A search over the pressure for a target density of GeO2 (rutile)

The question is this. At which pressure does the density of GeO2 (rutile) reach 6.352 g/cm³, within 0.010 g/cm³? Calculations with LDA in GPAW 26.7.0 will answer it. Runs are possible at 0, 2.5, 5, 7.5 and 10 GPa, and at no other setting.

A first calculation at 7.5 GPa yields 6.443 g/cm³. The current value is too high. We recall that pressure raises the density. This points to 2.5 GPa as the next setting, and the calculation gives 6.331 g/cm³.

Between 2.5 GPa and 7.5 GPa the value must pass the target. The setting 5 GPa lies in that interval. It gives 6.388 g/cm³. The settings 2.5 GPa and 5 GPa are neighbours, and the target of 6.352 g/cm³ lies between their results. Neither result is within the tolerance. The closest is 2.5 GPa, with 6.331 g/cm³. A straight line between the two results reaches the target at about 3.4 GPa.